Tuning the density of BiSCl (Pnma) by changing the pressure

Suppose we need the density of BiSCl (Pnma) to be 6.35 g/cm³, to within 0.05 g/cm³. At which pressure does that happen? Calculations with r2SCAN+D3(BJ) in VASP 6.6.1 can tell us. In this tutorial, the only settings we can run are 0, 1.5, 3 and 6 GPa.

The first calculation, at 0 GPa, gives 5.94 g/cm³. So far the value is too low. Since pressure raises the density, the next setting should lie on the side this points to, so we try 1.5 GPa. It gives 6.25 g/cm³. Right direction, not far enough. So the next setting is 3 GPa, and the result is 6.48 g/cm³. No setting gives a result within the tolerance. The two neighbours 1.5 GPa and 3 GPa have results on either side of the target of 6.35 g/cm³, and 1.5 GPa is the closer of them with 6.25 g/cm³. A straight line between the two results would meet the target at about 2.2 GPa.